We look for the pressure at which AlAs (zinc blende) has a volume per atom of 22.40 Å³. A result within 0.07 Å³ of this counts as a match. All runs use SCAN in VASP 6.6.1. To answer this, we work with a short list of settings: 0, 1.5, 3, 4.5 and 6 GPa. No other settings can be used for the runs.

We begin at 0 GPa. This first run gives 22.78 Å³. Let us use what we know from physics. The current value is too high, and pressure lowers the volume per atom. That points us toward 1.5 GPa, and the calculation gives 22.36 Å³. We have reached 22.40 Å³ within the tolerance, and the search ends here. An interpolation between the runs places exactly 22.40 Å³ at roughly 1.36 GPa.